The question here is which of 11 crystals that contain potassium reaches a density of 3.652 g/cm³, give or take 0.050 g/cm³. We calculated the density one candidate at a time, using PBE+D3(BJ) in the unnamed plane-wave code. Here is the mean atomic mass of each candidate, which is known before the search starts.

| candidate | structure | mean atomic mass (u) |
|---|---|---|
| KS8 | Pmmm | 32.84 |
| KI | NiAs type | 83.00 |
| KF | rock salt | 29.05 |
| KGe2 | Cmmm | 61.45 |
| KCl | rock salt | 37.27 |
| KI | CsCl type | 83.00 |
| KGe2 | P4/mmm | 61.45 |
| KMgF3 | cubic perovskite | 24.08 |
| KPt4S8 | P-3m1 | 82.76 |
| KP2 | CdI2 type | 33.68 |
| KI | rock salt | 83.00 |

For crystals that contain potassium, a higher mean atomic mass usually goes along with a higher density, based on earlier results. This helped us choose the next candidate.

We started with KPt4S8, which gives 5.577 g/cm³. This is too high, so next we tried a crystal with a lower mean atomic mass: KP2, whose mean atomic mass is 33.68 u. It gives 2.416 g/cm³. This is lower than we want, so we went to KGe2 (Cmmm), whose mean atomic mass of 61.45 u is higher. We get 3.612 g/cm³. Since this is within the tolerance of the target, we can stop here.